Among 14 crystals that contain cadmium, we look for one with an effective electron mass of 0.25 mₑ ± 0.01 mₑ. Candidates are calculated one by one with TASK in GPAW. Structures had been relaxed with r2SCAN before these calculations. Earlier calculations give the minimum direct gap of each candidate:

| candidate | minimum direct gap (eV) |
|---|---|
| MgCdO2 (Pmmn) | 3.085 |
| Ga2CdSnAs4 (I-42m) | 0.711 |
| CdP2 (P2_1/c) | 1.211 |
| ZnCdSeS (P3m1) | 2.287 |
| LiCdSb (P6_3mc) | 0.973 |
| BeCdSeS (Pmm2) | 2.970 |
| MgCdSeS (Pmm2) | 3.292 |
| CdCuAgSnSe4 (I-4) | 0.373 |
| Ga2CdSiAs4 (I-42m) | 1.341 |
| Zn2CdTeSe2 (P3m1) | 1.134 |
| Cd4TeSe2S (Cm) | 1.758 |
| Ga2CdGeAs4 (I-42m) | 0.932 |
| CdHg2Se2S (Imm2) | 0.654 |
| MgHfCdGeO6 (R3) | 4.710 |

For crystals that contain cadmium, a larger minimum direct gap has mostly gone with a larger effective electron mass in earlier results, and the choice follows this.

1. Starting with Cd4TeSe2S, the calculation gives 0.15 mₑ.
2. Since the value is too low, the next candidate has a larger minimum direct gap: MgCdO2, with 3.085 eV. Result: 0.32 mₑ.
3. Drawing a straight line through the last two results gives a minimum direct gap of about 2.539 eV. The closest remaining crystal is ZnCdSeS, at 2.287 eV, with 0.20 mₑ.
4. A linear estimate puts the target at a minimum direct gap of about 2.619 eV. BeCdSeS, at 2.970 eV, is the nearest remaining candidate and gives 0.26 mₑ.

With this result the target 0.25 mₑ is met, and this crystal is the answer.